I used PET-OMat-S in UPET to find which of 11 crystals that contain zinc reaches a Young's modulus of 98.97 GPa. The tolerance was 3.00 GPa, and each run covered one candidate.

From earlier calculations we have the volume per atom for each candidate:

| candidate | volume per atom (Å³) |
|---|---|
| ZnCdBi4 (F222) | 33.9 |
| Mn3ZnSe3S (Pm) | 24.5 |
| Zn2In2Se3S (P4/mmm) | 21.9 |
| MnZnO2 (Pmc2_1) | 13.3 |
| Zn2GaInNi4 (Pmmm) | 13.0 |
| Zn2AuPtGe2 (R3m) | 18.8 |
| Zn2Ni3Sn2 (C2/m) | 16.6 |
| Zn2AlAgTe4 (I-42m) | 30.5 |
| ZnSn3S4 (Pm-3m) | 23.2 |
| Zn2SeS (Cm) | 21.9 |
| ZnCoO2 (P3m1) | 12.4 |

The choice was guided by earlier results for crystals that contain zinc. In those, a larger volume per atom mostly came with a lower Young's modulus.

The first candidate is Zn2AlAgTe4. Its Young's modulus comes out as 48.09 GPa. The value is too low. Next came Zn2Ni3Sn2, with a smaller volume per atom of 16.6 Å³. That gives 74.59 GPa. This falls short. ZnCoO2 has a smaller volume per atom, 12.4 Å³, so I tried it next. It gives 97.09 GPa. That matches the target of 98.97 GPa. The search ends with this crystal, after three runs.